Calculations with PBE in SIESTA are used to find at which biaxial strain in the (0001) plane the mean nearest-neighbour distance of Li2TaNbO6 (R3) comes to 1.9458 Å, within 0.0010 Å. Calculations can be done at 0, +0.75, +1.5 and +2.25 % only.

We start at +2.25 %. The result is 1.9657 Å. The current result is too high. It is known that stretching a crystal usually moves its atoms apart. This points to +1.5 %, which gives 1.9589 Å.

Drawing a straight line through the last two results gives about +0.06 %. At 0 %, the nearest setting, the result is 1.9455 Å. This lies within the tolerance. The search stops here, after three runs.